Progress on finding the biaxial strain in the (010) plane that gives Zr2Hf2TiN5 (Immm) the wanted density

We have been determining, by calculation with PET-OMat-S in UPET, which biaxial strain in the (010) plane gives Zr2Hf2TiN5 (Immm) a density of 9.92 g/cm³ to within 0.02 g/cm³. The calculations could only be carried out at -3, -2, -1 and 0 %, so the answer has to be read from these settings.

At -1 %, the first calculation returned 9.63 g/cm³. Since stretching a crystal usually lowers its density, and the value found so far was too low, the search shifted to -2 %, where the result was 9.78 g/cm³.

Following a straight line through the previous two results, we expected to meet the target at about -2.9 %. The closest available setting, -3 %, gave 9.93 g/cm³. That is close enough to the target of 9.92 g/cm³, and no further runs were needed.